Which of 9 films with (100) faces has an ionisation energy of 5.1 eV, within 0.1 eV? To answer this, LDA calculations are run in VASP 6.6.1 on one candidate after another. The geometries were taken from an earlier relaxation with PBE. Earlier calculations provide the band gap of each candidate, and the table below summarises them.

```
candidate       crystal structure    film  band gap (eV)
AlGaO3(100)                  C2/m   6.0 Å            3.0
CsAlBr4(100)                 Pnma  12.6 Å            4.1
Y2ScInN4(100)               I-4m2  12.0 Å            1.1
La4Y2O9(100)                 C2/m  13.5 Å            1.6
Si2GeC(100)                Pmn2_1   3.4 Å            0.8
NaAuO2(100)                  C2/m   8.9 Å            0.8
YScAlN3(100)                 C2/m  14.4 Å            0.9
Sr2ZrTiO6(100)               I4/m  11.4 Å            2.8
MgSiN2(100)                Pna2_1   5.3 Å            2.3
```

The choice was guided by a trend seen in earlier results for films with (100) faces, namely that a larger band gap mostly comes with a higher ionisation energy.

The first candidate is La4Y2O9(100), and its ionisation energy comes out as 4.1 eV. As this is below the target, the next candidate is MgSiN2(100), whose band gap of 2.3 eV is larger. Its calculation yields 5.1 eV. The result agrees with the target of 5.1 eV within the tolerance, and the search among the crystals ends here.